Which of 14 films that contain oxygen has an electron affinity of 3.429 eV, within 0.100 eV? To answer this, PBE+D3(BJ) calculations in VASP were run for one candidate at a time. All structures were taken from prior relaxations with PBEsol.

The band gap of each candidate was known from earlier calculations and is listed below.

```
candidate,crystal structure,film,band gap (eV)
Ba2PbO4(001),I4/mmm,6.6 Å,1.6
SiO2(100),P4_32_12,5.0 Å,5.8
InGaZnO4(11-20),R3m,8.3 Å,1.4
SiGeN2O(100),P2_1,19.2 Å,3.0
Cd2SnO4(010),Pbam,14.9 Å,0.6
SiGeO4(001),C2,12.7 Å,2.9
Mg2Ge3O8(100),–,"10 Å, Mg at the surface",3.2
InCuO2(11-20),R-3m,9.9 Å,0.3
CO2(0001),P3_121,4.6 Å,5.5
AlInO3(10-10),P6_3/mmc,8.5 Å,1.4
MgSnO3(0001),R-3,4.7 Å,3.1
GeO2(110),C222_1,4.4 Å,3.5
SnO2(001),rutile,8.0 Å,0.5
Al2O3(0001),R-3c,6.5 Å,5.1
```

Among films that contain oxygen, a larger band gap had mostly gone with a smaller electron affinity in earlier results. The search used this as a guide, within films that contain oxygen only. The first candidate was GeO2(110), with a calculated electron affinity of 4.782 eV. Above target, so the search moved to a larger band gap: CO2(0001) (5.5 eV) gave 3.766 eV. Since the value exceeded the target, SiO2(100) was chosen for its larger band gap of 5.8 eV. Its result was 2.775 eV. Across three runs, the closest result was 3.766 eV, obtained for CO2(0001). The search rule and these results indicated that the wanted crystal should have a band gap between 5.5 eV and 5.8 eV. None of the untried candidates fell between these values, so the search ended without a match.